For ZrNCl (R-3m), the aim is a change in volume per atom of −5.1 %, within 0.3 %, and the pressure needed for it is sought through calculations with PBE+D3(BJ) in VASP 6.6.1. Runs could be performed at 1.5, 3, 4.5 and 6 GPa and at no other settings.

Starting at 1.5 GPa, the value obtained is −3.0 %. With the first run placed at the extreme end of the range and its result too high, the search could only move in one direction. 3 GPa was therefore tried next, giving −5.1 %. The result falls within the tolerance, which concluded the search.